Search for the pressure that brings the volume per atom of HfTiS4 (P-4m2) to 17.3 Å³, within 0.1 Å³, using PET-MAD-S 1.6 calculations in UPET 0.3.1. Only 0, 4, 8, 12 and 16 GPa can be run, and nothing else is available.

Starting at 0 GPa gives 19.8 Å³. The result is too high, and pressure lowers the volume per atom. Moved to 8 GPa accordingly, which gives 18.2 Å³. Drawing a straight line through the last two points puts the target near 12.5 GPa. The closest setting on offer is 12 GPa. Result: 17.6 Å³. The change was in the right direction but too small. Continued to 16 GPa, which gives 17.1 Å³. Search ended without a match. The target (17.3 Å³) falls between the results for 12 GPa and 16 GPa, which are adjacent settings, yet both are outside tolerance. 16 GPa comes nearest with 17.1 Å³. Linear interpolation puts the target at roughly 14.4 GPa.